**A screen of films with (001) faces for a desired ionisation energy**

Calculations with PBEsol in GPAW are used to search 10 films with (001) faces for one whose ionisation energy comes to 7.80 eV, allowing a deviation of 0.10 eV, with one candidate calculated at a time. As a starting point, the table below collects the mean nearest-neighbour distance of each candidate, as obtained in earlier calculations.

| candidate | crystal structure | film | mean nearest-neighbour distance (Å) |
|---|---|---|---|
| Al4GeO8(001) | C2/m | 15.1 Å | 1.80 |
| TiO2(001) | P4_2/mnm | 5.9 Å | 1.79 |
| TiCu4S4(001) | I-42m | 20.9 Å | 2.29 |
| CaTe(001) | rock salt | 9.4 Å | 3.11 |
| ZrO2(001) | P4_2/mnm | 8.1 Å | 2.00 |
| SrF2(001) | Pnma | 14.8 Å | 2.42 |
| SnF2(001) | P2_12_12_1 | 12.4 Å | 2.07 |
| SiGe2Cl(001) | – | 10 Å, H-capped, Cl at the surface | 2.26 |
| Al2Ge2O7(001) | C2/c | 13.7 Å | 1.76 |
| PbSe(001) | rock salt | 9.1 Å | 2.96 |

The choice of candidates is guided by earlier results for films with (001) faces, in which the ionisation energy is mostly lower where the mean nearest-neighbour distance is larger.

The search begins with CaTe(001), whose ionisation energy comes out as 4.65 eV. With the value too low, the next choice is Al4GeO8(001), which has a smaller mean nearest-neighbour distance of 1.80 Å and gives 6.67 eV. This falls short of the target, and the search therefore turns to a crystal with a smaller mean nearest-neighbour distance, namely Al2Ge2O7(001) (1.76 Å). Its result is 7.93 eV. Since this is too high, a crystal with a larger mean nearest-neighbour distance is taken next: TiO2(001), with a mean nearest-neighbour distance of 1.79 Å, which gives 6.86 eV. After four runs, the search ends without a match. Taken together with the rule that guided the selection, the results so far place the wanted crystal at a mean nearest-neighbour distance between 1.76 Å and 1.79 Å, yet none of the candidates still untried falls within that interval. The closest result obtained was that of Al2Ge2O7(001), at 7.93 eV.